Locating a crystal of specified band gap among crystals of space group Pm

Among 10 crystals of space group Pm, one is sought whose band gap lies within 0.050 eV of 3.153 eV. The band gap is obtained candidate by candidate from HSE06@PBE calculations in GPAW 26.7.0. The crystal structures had previously been relaxed with r2SCAN.

The known mean atomic masses of the candidates are as follows.

```
candidate	mean atomic mass (u)
Zr2As3PS12	46
Zn2Pb2Se3S	102
Mg3Zn5Se8	64
KNaH4N2	12
Mg2Zn5CdO8	38
ZnCd3Se4	90
ZnAl2SnN4	37
Y2GaInN4	52
Zr2BiAs3S12	56
Zn7HgTe8	105
```

Within crystals of space group Pm, earlier work shows that a smaller band gap is mostly found together with a higher mean atomic mass, and candidates are chosen accordingly.

For Mg2Zn5CdO8, the first candidate, the band gap comes out at 2.658 eV.

The result falls short of the target. The next candidate is therefore KNaH4N2, whose mean atomic mass is lower at 12 u, and it yields 3.176 eV.

This crystal meets the target within the tolerance and is the one sought, found after two runs.